# A target minimum direct gap among crystals that contain arsenic

Among 12 crystals that contain arsenic, we look for a minimum direct gap of 1.85 eV, within 0.05 eV. Calculations with revPBE in FLEUR handle one candidate at a time. The crystal structures were relaxed beforehand with PBEsol. We already know the mean atomic mass of all candidates. Here it is:

```
candidate           mean atomic mass (u)
Al2InAsP2 (I-4m2)                     51
AlInAs2 (P-4m2)                       73
GaAs (zinc blende)                    72
CaMg2BiAs (P3m1)                      75
Al2InAsP2 (P3m1)                      51
AlAs (zinc blende)                    51
Al3As2P (Imm2)                        44
GaAs (wurtzite)                       72
Ga2InAsP2 (P3m1)                      65
Al2GaAsP2 (I-4m2)                     43
RuAs2 (Pnnm)                          84
AlAs (wurtzite)                       51
```

The choice of candidates draws on a trend seen in crystals that contain arsenic. There, a higher mean atomic mass mostly goes with a smaller minimum direct gap. The first candidate is AlInAs2. Its minimum direct gap comes out at 0.81 eV. The result is too low. The next pick is Al2InAsP2 (I-4m2), with a lower mean atomic mass of 51 u. It returns 1.83 eV. That result is close enough to the target of 1.85 eV. The search ends with this crystal.